### The volume per atom across crystals of space group Cm and the choice of a candidate

In this protocol the volume per atom of 9 crystals of space group Cm is calculated one crystal after the other with PET-OMat-S in UPET 0.3.1 until one of them reaches 12.24 Å³ within 0.50 Å³.

To guide the search, we use the mean atomic mass, which is known for each candidate and is shown below.

```
candidate    mean atomic mass (u)
CoNiPt6Si8                   94.5
AlB3SbN3                     27.9
ZnCdO2                       52.4
Al5In3N8                     37.0
Mg2CdHgTe4                  109.0
Ga4In2As3N3                  64.6
Ga3AsP2                      57.7
YAl3In2N6                    40.3
AlGa3InAs4P                  68.2
```

Among crystals of space group Cm, a higher mean atomic mass has in earlier results mostly gone together with a larger volume per atom. The search uses this to decide which candidate to try. The search starts with Mg2CdHgTe4, whose volume per atom is calculated to be 35.52 Å³. Since the result lies above the target, we turn to a crystal with a lower mean atomic mass, namely AlB3SbN3 at 27.9 u. It gives 12.65 Å³. That agrees with the target of 12.24 Å³ closely enough, so this is the crystal in question, and the search stops.